This study seeks the biaxial strain in the (100) plane that brings the density of Cd5TeSe2S2 (I-4m2) to 5.45 g/cm³, within 0.01 g/cm³, by means of PBEsol calculations with VASP. Calculations could be carried out only at -0.75, 0, +0.75 and +1.5 %.

The search starts at 0 % and returns 5.42 g/cm³. The current value is too low. As stretching a crystal usually lowers its density, the appropriate next setting is -0.75 %, for which the calculation returned 5.47 g/cm³. With the target of 5.45 g/cm³ falling between the results for -0.75 % and 0 %, and no further setting available between them, the search ends without a result inside the tolerance. The nearest value, 5.47 g/cm³, is obtained for -0.75 %. By linear interpolation, the target would correspond to approximately -0.45 %.